This memo tracks a search through 12 crystals that contain bismuth for a mean nearest-neighbour distance of 3.1570 Å, within 0.0400 Å. Each candidate is run separately with AM05 in SIESTA.

The table gives the mean atomic mass of each candidate, which is known in advance.

| candidate | structure | mean atomic mass (u) |
|---|---|---|
| Bi3P | Cm | 164.48 |
| FeRuBi2O6 | C2/m | 67.09 |
| TaBiO4 | Cmmm | 75.65 |
| PtBiSe | P2_13 | 161.01 |
| ScTiBi2O6 | Amm2 | 60.68 |
| PbBi3 | Cm | 208.53 |
| TaBiS4 | Cmmm | 86.36 |
| Pd2PtBi3 | R-3c | 172.48 |
| AlFeBi2O6 | C2/m | 59.68 |
| BaBi2Cl8 | C2/m | 76.26 |
| NaBiSeS | R3m | 85.75 |
| Li2BiPO6 | R3 | 34.98 |

The choice is guided by earlier results for crystals that contain bismuth, where a higher mean atomic mass usually came with a larger mean nearest-neighbour distance.

First up is NaBiSeS, with a mean nearest-neighbour distance of 2.9021 Å. We fell short, so the next pick has a higher mean atomic mass. That is TaBiS4, with 86.36 u, giving 2.4735 Å. The result for TaBiS4 goes the opposite way from what the rule of thumb suggests. Clearly more than mean atomic mass is at play here. We keep going. Since the value is too low, we try Pd2PtBi3, which has a higher mean atomic mass of 172.48 u. Result: 2.8188 Å. That is too low, so we move to a crystal with a higher mean atomic mass: PbBi3, at 208.53 u. It gives 3.1333 Å. This is the crystal we were looking for, so the search stops after four runs.